For BeCu2GeTe4 (I-4), we want to find the share of Te replaced by Se at which the transverse speed of sound comes to 2.109 km/s, within 0.010 km/s. We answer this with calculations using PET-OMat-S in UPET 0.3.1. It helps to know from the start that runs are possible only at 0, 25, 50 and 75 % and at no setting in between.

To start, we run the calculation at 75 %. It gives 2.345 km/s. With 50 %, the next run gives 2.244 km/s. We chose this setting because the first run, made at one end of the range, gave a value that was too high, which leaves only the settings on one side.

The last two runs define a straight line, and that line reaches the target near 17 %. The closest setting on offer is 25 %. It gives 2.173 km/s. If we draw a straight line through the last two results, it meets the target at roughly 2 %. We take the closest available setting, 0 %, and get 2.104 km/s. We have reached 2.109 km/s within the tolerance, and the search ends here.